## Selecting from crystals of space group R-3m by Young's modulus

Sought is the one among 14 crystals of space group R-3m whose Young's modulus equals 26.1 GPa within 2.0 GPa. Each candidate is calculated in turn with PBE+D3(BJ) using the unnamed code. Earlier calculations give the following values of mean nearest-neighbour distance for the candidates.

```json
[
  {"candidate": "V2Mo2O11", "mean nearest-neighbour distance (Å)": 1.7736},
  {"candidate": "MnPbI4", "mean nearest-neighbour distance (Å)": 3.0652},
  {"candidate": "BP", "mean nearest-neighbour distance (Å)": 1.8542},
  {"candidate": "Bi3SbSe6", "mean nearest-neighbour distance (Å)": 2.8671},
  {"candidate": "GaS", "mean nearest-neighbour distance (Å)": 2.3441},
  {"candidate": "Sb2Se3", "mean nearest-neighbour distance (Å)": 2.8360},
  {"candidate": "Bi4Te3Se3", "mean nearest-neighbour distance (Å)": 3.0036},
  {"candidate": "NaBiSe2", "mean nearest-neighbour distance (Å)": 2.9564},
  {"candidate": "Nb2Mo2O11", "mean nearest-neighbour distance (Å)": 1.8117},
  {"candidate": "CdCl2", "mean nearest-neighbour distance (Å)": 2.6524},
  {"candidate": "Bi2S3", "mean nearest-neighbour distance (Å)": 2.7777},
  {"candidate": "CdPbI4", "mean nearest-neighbour distance (Å)": 3.1215},
  {"candidate": "Bi2Te3", "mean nearest-neighbour distance (Å)": 3.1034},
  {"candidate": "ZnPbI4", "mean nearest-neighbour distance (Å)": 3.0490}
]
```

In earlier results for crystals of space group R-3m, those with a larger mean nearest-neighbour distance were mostly the ones with a lower Young's modulus. This is used to pick the next candidate. The first candidate is GaS, with a Young's modulus of 53.3 GPa. For CdCl2, chosen for its larger mean nearest-neighbour distance of 2.6524 Å after a result that was too high, the calculation gives 25.3 GPa. The target of 26.1 GPa is met within the tolerance by this crystal, and no further candidates are needed.